### Selecting from crystals of space group Pm by minimum direct gap

Calculations with rSCAN in VASP 6.6.1, one candidate at a time, are to find which of 9 crystals of space group Pm has a minimum direct gap of 3.62 eV within 0.10 eV. The crystal structures had been relaxed beforehand with PBEsol.

For all candidates, the mean atomic mass is known in advance:

```
candidate,mean atomic mass (u)
Cd2Sn2SeS3,80
ZrSi3O8,25
SiGe2SnO8,35
Al2Ga2PN3,33
ZrTi3O8,30
SiGe5N8,36
MgZn2CdS4,49
MgZn2CdTe4,97
MgZn2CdSe4,73
```

Earlier results for crystals of space group Pm show that those with a higher mean atomic mass mostly have a smaller minimum direct gap. The choice of candidate follows this rule.

The first candidate is ZrSi3O8, with a minimum direct gap of 4.52 eV. Since the result lies above the target, the next candidate should have a higher mean atomic mass. The choice is SiGe5N8 (36 u), giving 3.09 eV. The last two results, joined by a straight line, point to a mean atomic mass of about 32 u. Of the remaining crystals, Al2Ga2PN3, with 33 u, is closest and gives 0.25 eV. The rule of thumb fails for Al2Ga2PN3, whose result moved away from the target, so more than the mean atomic mass is at work. The search goes on. Since the result is too low, ZrTi3O8 is taken next, with its lower mean atomic mass of 30 u. It gives 3.62 eV. The crystal sought is thus found, its value meeting the target of 3.62 eV within the tolerance.